Finding a wanted minimum direct gap among crystals of space group Imm2 that contain sulfur

Among 9 crystals of space group Imm2 that contain sulfur, one with a minimum direct gap of 0.9 eV is sought. The tolerance is 0.1 eV. Candidates are calculated one after the other with LDA in GPAW.

The formation energy of every candidate is known from earlier calculations. It is listed below.

```
candidate,formation energy (eV/atom)
Pb4Se3S,-0.402
Zn2HgS3,-0.695
MgZn2S3,-1.103
Li2Bi2Se3S,-0.731
Na2Bi2Se3S,-0.724
ZnCdHgS3,-0.611
Zn3SeS2,-0.827
Zn2BeS3,-0.996
In2S3,-0.616
```

Earlier results for crystals of space group Imm2 that contain sulfur show a trend. Those with a higher formation energy mostly have a smaller minimum direct gap. This guides the choice. The rule applies only to crystals of space group Imm2 that contain sulfur.

1. The opening candidate is Zn3SeS2, with a result of 1.8 eV.
2. The result is too high. Next comes ZnCdHgS3, with a higher formation energy of -0.611 eV/atom. Its value is 0.6 eV.
3. Drawn straight through the last two results, the line meets the target near -0.665 eV/atom in formation energy. Zn2HgS3 comes nearest of the rest, at -0.695 eV/atom. The value is 0.9 eV.

That is the crystal looked for. No further candidates are needed.